At which biaxial strain in its plane does the band gap of BiAsTeSe2 (single layer) reach 0.878 eV, within 0.010 eV? Calculations with LDA in Quantum ESPRESSO 7.5 answer this. We use crystal structures that PBE relaxed beforehand. Only the settings -2, -1, 0, +1 and +2 % are available for a run, and the search stays within them.

At 0 %, the first calculation yields 0.812 eV. We need a second point, because the value is too low and one run does not show the way. At +2 % we get 0.660 eV. A linear estimate gives about -0.9 %. Since -1 % is the nearest available setting, we run it and get 0.878 eV. This meets the target of 0.878 eV within the tolerance, after three runs in total.